Runs with PET-OMat-S in UPET 0.3.1 were used to locate the biaxial strain in the (100) plane at which the mean nearest-neighbour distance of YVO4 (I4_1/amd) equals 1.8184 Å to within 0.0010 Å. Calculations can only be done at -2, -1, 0, +1 and +2 %.

Starting at 0 %, the result is 1.8361 Å. So far the value is too high. The next setting follows from the fact that stretching a crystal usually moves its atoms apart, which points to -1 %. Its result is 1.8275 Å. From the last two runs, a linear estimate lands at about -2.1 %. At -2 %, the closest setting available, the result is 1.8189 Å. That result is within the tolerance of the target, which ends the search.